# Finding the thickness of a film with (11-20) faces that gives KBrO3 (R3m) the electron affinity I want

The aim is to locate the thickness of a film with (11-20) faces for which the electron affinity of KBrO3 (R3m) comes to 2.175 eV within 0.009 eV, using r2SCAN+D3(BJ)-ATM in the unnamed code. The choice is restricted to 8.9, 11.8, 14.8 and 17.8 Å, since those are the only settings at which runs can be made.

A first calculation at 14.8 Å comes out at 2.340 eV. The result lies above the target, and a second run at 8.9 Å is needed to see which way the value moves. It comes out at 2.179 eV. This is close enough to the target of 2.175 eV, and the search ends after two runs.